# Finding the pressure at which ZnTe (zinc blende) attains a chosen band gap

The aim here is to find at which pressure the band gap of ZnTe (zinc blende) comes to 1.45 eV, within 0.02 eV. I answer this with RPBE+D3 calculations in GPAW. Before these calculations, I had relaxed all structures with PBE. Calculations can be carried out only at the following settings: 0, 1, 2 and 4 GPa.

The initial calculation at 1 GPa resulted in 1.35 eV. The result is too low, but one point cannot show the direction of change, so I added a run at 4 GPa. This gave 1.61 eV. The last two runs, joined by a straight line, point to about 2.2 GPa. At 2 GPa, the closest available setting, I obtained 1.44 eV. I consider the search complete at 2 GPa, where I obtain 1.44 eV. In all, it required three runs.

Below, each of the runs described above appears in the order in which I performed it.

\begin{tabular}{lr}
\hline
pressure (GPa) & band gap (eV) \\
\hline
1 & 1.35 \\
4 & 1.61 \\
2 & 1.44 \\
\hline
\end{tabular}